Which share of Cd replaced by Zn brings the density of CdO (rock salt) to 7.476 g/cm³, give or take 0.060 g/cm³? Runs with PBEsol in VASP 6.6.1 settle it. The available runs cover 0, 25, 50, 75 and 100 % and nothing in between.

At 25 %, the first calculation yields 7.836 g/cm³.

The result lies above the target, and one run cannot tell whether to raise or lower the setting. A second run at 0 % probes this and gives 8.178 g/cm³.

A straight line through the last two runs reaches the target at about 51 %. The nearest available setting is 50 %, which gives 7.505 g/cm³.

The value meets the target of 7.476 g/cm³ within the tolerance. The search is complete after three runs.